The aim is to find the pressure at which the density of Ge5TeSe4 (C2/m) reaches 5.949 g/cm³, to within 0.010 g/cm³. Calculations with r2SCAN in VASP 6.6.1 are used for this. The choice of setting is confined to 0, 0.5, 1, 1.5 and 2 GPa.

The search starts at 0 GPa, which gives 5.795 g/cm³. Current value: too low. As pressure raises the density, the search turns to 0.5 GPa, which returns 5.852 g/cm³. From the last two runs, a linear estimate places the target at roughly 1.35 GPa. The run at 1.5 GPa, the nearest setting, yields 5.948 g/cm³. This is within the tolerance, so the search ends.